## Pressure as a route to a target density in SrTiO3 (cubic perovskite)

This search looks for the pressure at which the density of SrTiO3 (cubic perovskite) equals 5.340 g/cm³, to within 0.020 g/cm³. All runs are done with PBE in Quantum ESPRESSO 7.5. The search is limited to the settings 0, 4, 8, 12 and 16 GPa, since runs are possible there and nowhere else.

The search starts at 0 GPa. The result is 4.988 g/cm³. The current result is too low, and pressure raises the density. The search therefore continues with 8 GPa, which gives 5.207 g/cm³.

By a linear estimate from the last two runs, the target lies at about 12.9 GPa. The next run uses the nearest setting, 12 GPa, and gives 5.306 g/cm³. The change was in the right direction but too small. Continuing to 16 GPa gives 5.399 g/cm³. Both 12 GPa and 16 GPa fall outside the tolerance, although the target of 5.340 g/cm³ lies between their results. They are neighbours, so no setting remains between them. The nearest result is that of 12 GPa, 5.306 g/cm³. A straight line through the two results meets the target near 13.5 GPa.